At which biaxial strain in the (0001) plane does the elastic constant C12 of AlN (wurtzite) reach 150.7 GPa, within 3.0 GPa? We answer this with PBEsol calculations in Quantum ESPRESSO. Keep in mind that runs exist for -2, -1, 0, +1 and +2 % only.

The first run, at 0 %, gives 136.6 GPa. The value lies below the target, and one run alone does not show the direction. So we also calculate at -2 % and get 167.3 GPa. From a straight line through the last two points, the target should lie near -0.9 %. The closest setting we can use is -1 %, and there the result is 150.3 GPa. That meets the target of 150.7 GPa within the tolerance, and the search ends.